For AlGaInP3 (Imm2), we search for the biaxial strain in the (001) plane that gives a density of 3.80 g/cm³ within 0.01 g/cm³. The runs use PBE in Quantum ESPRESSO. Calculations are available only at -2, -1, 0, +1 and +2 %.

We start at 0 %. This gives 3.72 g/cm³. The value so far is too low. Since stretching a crystal usually lowers its density, the next run uses -2 %. It gives 3.80 g/cm³. This value is close enough to 3.80 g/cm³. The search is complete after two runs.